For CdCu2SiTe4 (I-42m), the strain along [110] under uniaxial stress giving a band gap of 0.32 eV within 0.01 eV is located with PBEsol calculations in Quantum ESPRESSO 7.5. Calculations can be carried out only at 0, +0.8, +1.6 and +2.4 %.

A first run is made at 0 %, giving 0.36 eV. With the end of the range already tried and found too high, the remaining settings all lay on one side. Of these, +0.8 % was chosen next. It gave 0.32 eV. This is within the tolerance, and the search ends.